Here 14 crystals that contain tantalum are screened for a transverse speed of sound of 1.4 km/s, with a tolerance of 0.1 km/s, by calculating one candidate after the other with PET-MAD-S 1.6 in UPET.

Here are the values of volume per atom for the candidates, all from earlier calculations:

| candidate | volume per atom (Å³) |
|---|---|
| TiTa5C6 (C2/m) | 10.9 |
| Ta4NbMoC6 (Cm) | 11.0 |
| TaP (I4_1md) | 15.7 |
| Ta3Nb3Al2 (Pmm2) | 17.5 |
| TaVIn2O8 (Amm2) | 14.2 |
| HfTi2TaN4 (Pmm2) | 10.2 |
| TaNb5Bi6 (Cm) | 23.0 |
| Ti4TaW3C4 (Cm) | 12.7 |
| ZrHfTaSi (Pm) | 19.2 |
| Ta2MoN3 (P-6m2) | 10.5 |
| Ta4InTe4Se4 (F-43m) | 26.7 |
| KTaSe3 (cubic perovskite) | 26.2 |
| TaN (wurtzite) | 12.9 |
| KTaO3 (cubic perovskite) | 12.7 |

In earlier results for crystals that contain tantalum, those with a larger volume per atom have mostly had a lower transverse speed of sound, and this guides the choice here. TiTa5C6 was calculated first and gives a transverse speed of sound of 3.4 km/s. As the result lies above the target, the search continues with KTaSe3, where the volume per atom is larger at 26.2 Å³, and obtains 2.5 km/s. Being too high, this calls for a candidate with a volume per atom that is larger. Ta4InTe4Se4, at 26.7 Å³, gives 1.3 km/s. Since this meets the target value 1.4 km/s, the search is finished.